Among 12 crystals that contain zinc, one is sought whose Debye temperature is 744 K, within 8 K. Each candidate is calculated in turn, using PBE in the unnamed code.

For each candidate, the known mean atomic mass is listed below.

| candidate | mean atomic mass (u) |
|---|---|
| Zn6TeSe4S (P3m1) | 72.3 |
| ZnCdO2 (P4/mmm) | 52.4 |
| LaZn (CsCl type) | 102.1 |
| ZnCd3Se4 (P-43m) | 89.8 |
| ZnCd3Se3S (R3m) | 83.9 |
| Mg3Zn3TeSe3S2 (P31m) | 58.1 |
| ZnCdTe2 (R3m) | 108.2 |
| Zn2SiSnO6 (Cm) | 37.4 |
| Mg3ZnIn2 (P-62m) | 61.3 |
| Zn3Hg3TeSe3S2 (P31m) | 102.2 |
| Mg3ZnO4 (P2/m) | 25.3 |
| ZrZnF6 (Fm-3m) | 33.8 |

For crystals that contain zinc, a higher mean atomic mass mostly goes with a lower Debye temperature. The search uses this as a guide. The search starts with ZnCdTe2. It gives 182 K. This is too low. So the next candidate should have a lower mean atomic mass. It is Mg3ZnO4, with a mean atomic mass of 25.3 u. It gives 742 K. That matches the target. No further crystal needs to be checked.